### Picking from crystals of space group Pmmm by maximum atomic spin moment

I look for a maximum atomic spin moment of 1.83 μB, within 0.06 μB, among 15 crystals of space group Pmmm. The calculations are done with LDA in GPAW, one crystal at a time. These values rest on structures that had already been relaxed, using PBEsol rather than the present method.

For each candidate the density of states near the Fermi level is already available from earlier calculations. I list them here.

```
candidate  DOS within 0.2 eV of the Fermi level (states/eV per atom)
Co3Cu2Ru                                                        1.15
Fe2PdPt                                                         0.66
AlFeRe2                                                         0.94
AlFePtRh                                                        1.00
Fe2CoNi                                                         1.38
Co3Ni2Ru                                                        1.36
FeCo2Pt                                                         1.13
FeNiPdPt                                                        0.96
Co2PdPt                                                         1.20
FePd2Pt                                                         1.01
FeCo2Pd                                                         1.03
FePd3                                                           0.83
CoCuPdPt                                                        1.46
FeCo3                                                           1.28
Fe2NiPt                                                         0.71
```

Within crystals of space group Pmmm, earlier results point to a trend: the density of states near the Fermi level and the maximum atomic spin moment mostly move in opposite directions. I choose the next candidate with this in mind. The first candidate is FePd2Pt. It gives 2.98 μB. Too high, then. I move to Fe2CoNi, whose density of states near the Fermi level is higher at 1.38 states/eV per atom, and get 2.26 μB. That is too high, so I turn to a crystal with a higher density of states near the Fermi level: CoCuPdPt, at 1.46 states/eV per atom. It gives 1.82 μB. That is within the tolerance, so this is the crystal I was looking for.